**Sr6ZnRu2O12 (C2/m): matching a target density by varying the biaxial strain in the (001) plane**

We searched for the biaxial strain in the (001) plane that gave Sr6ZnRu2O12 (C2/m) a density of 5.84 g/cm³, within 0.02 g/cm³. The calculations used PBEsol in VASP 6.6.1. The answer had to come from runs at -2.4, -1.2, 0, +1.2 and +2.4 %. Those were the only settings allowed.

We started at 0 %. The result was 5.76 g/cm³. The current value was too low. The next step followed from the fact that stretching a crystal usually lowers its density. We chose -2.4 %. It gave 5.93 g/cm³. The linear estimate from the last two runs was about -1.1 %. The nearest setting we could use was -1.2 %. There the value was 5.84 g/cm³. This was within the tolerance. The search stopped.